The question considered is which biaxial strain in the (001) plane brings the strain normal to the plane of ZrHf2NbO8 (Pmm2) to -0.668 %, with a tolerance of 0.070 %. It is answered by PBE calculations in VASP 6.6.1. Results exist for the settings -1.5, -0.75, +0.75 and +1.5 % only. Intermediate settings were not computed.

The run at -0.75 %, the first of the series, gives 0.368 %.

As a crystal that is stretched in a plane usually gets thinner across it, and the value obtained so far was too high, the search continued with +1.5 %. The result was -0.624 %. With this result the target of -0.668 % is met within the tolerance, and the search ends.